The task is to find, among 11 crystals that contain tungsten, one whose formation energy is -0.526 eV/atom to within 0.050 eV/atom. Each candidate is calculated separately with PBEsol in Quantum ESPRESSO. The volume per atom of the candidates, from earlier calculations, is as follows.

```
candidate           volume per atom (Å³)
TaWMoC2 (R3m)                     11.819
NbWSi3Ge (Cm)                     14.243
Zr3Al2W3C4 (P3m1)                 13.470
W2Mo (CdI2 type)                  15.554
Re3W (P-6m2)                      14.899
TiTaWN3 (Pm)                      10.017
Pt3Ir5WMo7 (Pm)                   14.639
VWMoSi6 (Fmm2)                    13.063
K2TiWO6 (P4/mmm)                  12.018
Ti2WMoSe2S2 (P3m1)                15.123
Ta2PtW (P4/mmm)                   16.392
```

The choice is guided by earlier results for crystals that contain tungsten, in which a larger volume per atom mostly comes with a higher formation energy.

For the first candidate, Zr3Al2W3C4, the calculation gives -0.473 eV/atom. To bring the value down, we pick a crystal whose volume per atom is smaller: VWMoSi6, at 13.063 Å³. The result is -0.527 eV/atom. This is the crystal we were looking for, so the search ends here.